## Identification of a crystal with a prescribed elastic constant C33 among crystals of space group P-62m

Calculations with SevenNet-l3i5 in SevenNet are performed on one candidate at a time to find which of 10 crystals of space group P-62m has an elastic constant C33 of 197 GPa, within 5 GPa.

As a starting point, the volume per atom of each candidate, as determined in earlier calculations, is shown below.

```
candidate    volume per atom (Å³)
Zr6NiGe2                    19.93
YGaTl                       24.14
CoPdGe                      13.76
Zr3Al3PdRh2                 17.61
Mg4AsBr5                    29.62
NiPdGe                      13.86
Zr3CuPd3Si2                 16.79
Ru2P                        13.47
Mg4AsCl5                    25.62
Mg4AsI5                     35.90
```

For crystals of space group P-62m, it is known from earlier results that the elastic constant C33 is mostly lower where the volume per atom is larger. This relation served as a guide in the search.

The search is begun with YGaTl, giving 81 GPa. To raise the result, a crystal with a smaller volume per atom is selected: Ru2P (13.47 Å³). Its calculation yields 299 GPa. From a straight line through the last two points, the target is expected near a volume per atom of 18.46 Å³. Among those remaining, Zr3Al3PdRh2 (17.61 Å³) is nearest, and its calculation gives 129 GPa. Linear estimation based on the previous two results points to a volume per atom of about 15.95 Å³. Accordingly, Zr3CuPd3Si2, with 16.79 Å³, is calculated next, giving 196 GPa. The target of 197 GPa is reached within the tolerance, and the search was completed after four runs with this crystal.